# Tuning the volume per atom of Ga3BP2N2 (P3m1) by pressure

The question here concerns Ga3BP2N2 (P3m1): for what pressure is its volume per atom equal to 13.26 Å³, within 0.06 Å³? I address it with r2SCAN, as implemented in the unnamed code. Calculations are available only at the following settings: 0, 3, 6, 9 and 12 GPa.

At 0 GPa, the starting point, the result is 14.19 Å³. The search has so far produced a value that is too high. As pressure lowers the volume per atom, the setting to try next is 6 GPa. Its result is 13.55 Å³. A linear estimate from the last two results places the target near 8.7 GPa. I therefore ran at 9 GPa, the closest setting available, which gives 13.28 Å³. This meets the target of 13.26 Å³ within the tolerance, which concludes the search.